**Which biaxial strain in the (0001) plane gives GaN (wurtzite) the required band gap**

mBJ calculations in VASP 6.6.1 locate the biaxial strain in the (0001) plane that gives GaN (wurtzite) a band gap of 3.114 eV, within 0.009 eV. We relax all structures with PBEsol before these calculations. We can run calculations only at -0.75, 0, +0.75 and +1.5 %.

A first calculation at +1.5 % returns 2.962 eV.

The search opens at the extreme end of the range, and the result there is too low. That leaves settings on one side only. We run +0.75 % next and obtain 3.055 eV.

The straight line through the two latest runs hits the target at about +0.27 %. We take 0 %, the nearest setting, and obtain 3.115 eV.

The result lies within the tolerance, which ends the search after three runs.

The following table collects all runs from this study in the order they were carried out.

| strain (%) | band gap (eV) |
|---|---|
| 1.5 | 2.962 |
| 0.75 | 3.055 |
| 0 | 3.115 |